Search for the pressure that gives SrRuO3 (cubic perovskite) the wanted lattice parameter a

For SrRuO3 (cubic perovskite), the pressure was sought at which the calculated lattice parameter a equals 3.9247 Å within 0.0040 Å. All runs used PBE in the unnamed code. At 0, 2.5, 5, 7.5 and 10 GPa, and at no other setting, runs could be performed.

Starting at 0 GPa, the calculation yields 3.9630 Å. The value obtained so far is too high. Since pressure usually shortens the lattice parameters, the next run uses 2.5 GPa, which gives 3.9431 Å. Joining the last two runs by a straight line gives an estimate of about 4.8 GPa, and the closest setting that can be used, 5 GPa, gives 3.9251 Å. That is close enough to 3.9247 Å, and the search concludes after three runs.